## BAs (zinc blende): the strain along [111] under uniaxial stress for a given minimum direct gap

The question is which strain along [111] under uniaxial stress brings the minimum direct gap of BAs (zinc blende) to 2.2 eV within 0.1 eV. It is answered by runs with GFN1-xTB in tblite 0.8.0. The available settings are limited to 0, +1.5, +3 and +4.5 %.

The first run, at 0 %, gives 3.5 eV. The first run used an end setting. Its result is too high. So the remaining candidates all lie on one side. The run at +1.5 % comes next. It yields 3.2 eV.

The value moved the right way but is still short of the target. Going on to +4.5 % gives 2.2 eV. This matches the target of 2.2 eV within the tolerance. The search stops here.